SiC (zinc blende): finding the thickness of a hydrogen-capped film with (110) faces that gives a chosen ionisation energy

This section determines the thickness of a hydrogen-capped film with (110) faces at which SiC (zinc blende) attains an ionisation energy of 5.163 eV, with a tolerance of 0.005 eV. All runs use PBE in ABINIT. Only the settings 6.2, 10.8, 15.5 and 20.1 Å can be computed.

The first run, at 15.5 Å, gives 5.059 eV. The value falls short of the target. To learn the direction, we try 20.1 Å, which gives 5.057 eV. The value moved away from the target. We therefore turn to 6.2 Å, on the other side, which yields 5.161 eV. This lies within the tolerance. The search ends here.